The task: find the biaxial strain in the (0001) plane at which Ta3Nb5N8 (P3m1) has a strain normal to the plane of 1.1 %, to within 0.1 %. Each run is an r2SCAN calculation in VASP. Only the settings -3, -1.5, +1.5 and +3 % are available for runs.

Start with −1.5 %: the result is 0.5 %. The current value is too low. Since a crystal that is stretched in a plane usually gets thinner across it, we choose −3 %, and the result is 1.1 %. This meets the target within the tolerance, and the search ends.